Among 11 crystals that contain bromine, the task is to identify a crystal whose volume per atom equals 13.972 Å³ within 1.000 Å³. Each candidate in turn is calculated with PBE in Quantum ESPRESSO. The mean atomic mass of every candidate is already known and is listed in the following table.

| candidate | structure | mean atomic mass (u) |
|---|---|---|
| YBe2BrN2 | P-6m2 | 35.8 |
| CsSnBrCl2 | P4/mmm | 80.5 |
| K4H3Br | Pm-3m | 29.9 |
| Cs3BrCl2 | P-3m1 | 91.6 |
| RbKIBr | P4/mmm | 82.8 |
| NiH4BrClO2 | Cm | 23.3 |
| Sr2H2BrCl | P4mm | 48.8 |
| RbPbIBr2 | P4/mmm | 115.9 |
| Cs2YInBrCl5 | I4mm | 72.7 |
| Ti2BrN | P-6m2 | 47.4 |
| NaAu2Br2Cl | P3m1 | 102.0 |

The choice was guided by a trend seen in earlier results for crystals that contain bromine, namely that a higher mean atomic mass mostly comes with a larger volume per atom.

1. The first candidate is Sr2H2BrCl, and its volume per atom comes out as 21.211 Å³.
2. With the result too high, K4H3Br is chosen next for its lower mean atomic mass of 29.9 u. It gives 29.232 Å³.
3. The calculation for K4H3Br departs from the expected trend and moves away from the target. This indicates that other factors besides the mean atomic mass play a part. The search continues with the remaining candidates. Since the result lies above the target, the next candidate should have a lower mean atomic mass. This is NiH4BrClO2, with 23.3 u, and its calculation gives 13.741 Å³.

This value meets the target within the tolerance, so this crystal is the one being looked for.